Biaxial strain in the (001) plane as a control of the maximum zone-centre phonon frequency without LO shift in TaAs (I4_1md)

At which biaxial strain in the (001) plane does the maximum zone-centre phonon frequency without LO shift of TaAs (I4_1md) come to 241.0 cm⁻¹, within 0.7 cm⁻¹? We answer this with SevenNet-0+D3(BJ) calculations in SevenNet 0.13.0. Calculations are available only at -2.25, -1.5, -0.75 and 0 %.

We begin at 0 %, which gives 227.6 cm⁻¹. At the extreme setting the first result was too low, which leaves settings on one side only. The next run, at -0.75 %, gave 232.5 cm⁻¹. A straight line through the last two runs reaches the target at about -2.05 %. The nearest available setting, -2.25 %, gives 241.2 cm⁻¹. The result meets the target of 241.0 cm⁻¹ within the tolerance, ending the search after three runs.

The runs described above are listed below in the order in which they were made.

| strain (%) | max. phonon at Γ, no LO shift (cm⁻¹) |
|---|---|
| 0 | 227.6 |
| -0.75 | 232.5 |
| -2.25 | 241.2 |